The goal is a band gap of 2.499 eV for MgTaNbO6 (P4_2nm), within 0.004 eV, by adjusting the biaxial strain in the (001) plane. The runs below were done with PBEsol in VASP 6.6.1. The set of settings is fixed at 0, +0.75, +1.5 and +2.25 %, and runs outside that set are not possible.

At +1.5 % the result is 2.439 eV. This is too low. One run does not show which direction to move in, so the second run is at +0.75 %, giving 2.466 eV. From a straight line through the two most recent results, the target should be at about -0.17 %. The run at 0 %, as close as possible to that, gives 2.499 eV. That falls within the tolerance around the target, which ends the search.